The aim is to identify, among 9 crystals that contain tellurium, one with a band gap of 2.7 eV (within 0.1 eV), calculating candidates one after another with PBE+D3 in SIESTA.

For reference, the table below lists the formation energy of all candidates, taken from earlier calculations.

\begin{tabular}{lrr}
\hline
candidate & structure & formation energy (eV/atom) \\
\hline
Hg4Te3Se & P-43m & -0.19 \\
ZnCdTeSe & R3m & -0.45 \\
Mg6TeSeS4 & R3 & -1.36 \\
Be3Cd4Te6Se & Cm & -0.28 \\
In3Sb3Te8Se & Cm & -0.25 \\
ZnTe & wurtzite & -0.30 \\
Mg3Cd4Te6Se & Cm & -0.60 \\
Ga8Te3Se3S2 & Pm & -0.53 \\
BiSbTe2Se & Cm & -0.26 \\
\hline
\end{tabular}

Among crystals that contain tellurium, a higher formation energy has mostly gone with a smaller band gap in earlier results, and the choice of candidates follows this trend. The search opens with Ga8Te3Se3S2, whose band gap comes out at 0.5 eV. Below target. Next is Mg6TeSeS4, chosen for its lower formation energy (-1.36 eV/atom), with the result 2.7 eV. The search thus ends with this crystal, which meets the target within the tolerance.